Search for a target mean nearest-neighbour distance among crystals of three elements

We search 14 crystals of three elements for a mean nearest-neighbour distance of 2.65 Å, allowing a tolerance of 0.04 Å. Each candidate is treated individually with UPET at the PET-MAD-S 1.6 level. The mean atomic mass of each candidate, already known, is listed below.

```
candidate  structure  mean atomic mass (u)
ScZr3Si4        Imm2                    54
CaGeN2          R-3m                    35
InRh2Ge3        Fmm2                    90
CaPd2As2      I4/mmm                    81
Mg6Te5Se       P-3m1                    72
Sn5Te3Se2       R-3m                   113
GaAlP2            Pm                    40
TiNbAl2         P3m1                    49
TaGaC2           R3m                    69
Hf3NbO8         Cmmm                    63
HfTiN2           R3m                    64
Pb2TeSe         P3m1                   155
Cd2SeS          P3m1                    84
Zn2PH          P-6m2                    41
```

The choice of the next candidate is informed by earlier results for crystals of three elements, in which the mean nearest-neighbour distance tends to be larger where the mean atomic mass is higher.

We begin with Zn2PH, for which the mean nearest-neighbour distance comes out as 2.31 Å. The value lies below the target. The next candidate, TaGaC2, has a higher mean atomic mass of 69 u and gives 2.03 Å. The result for TaGaC2 moved away from the target, contrary to the rule of thumb, indicating that the mean atomic mass is not the only factor. The search continues. With the result too low, InRh2Ge3 is selected for its higher mean atomic mass (90 u). Its calculated value is 2.64 Å. With this result, the desired crystal has been found after three runs in total.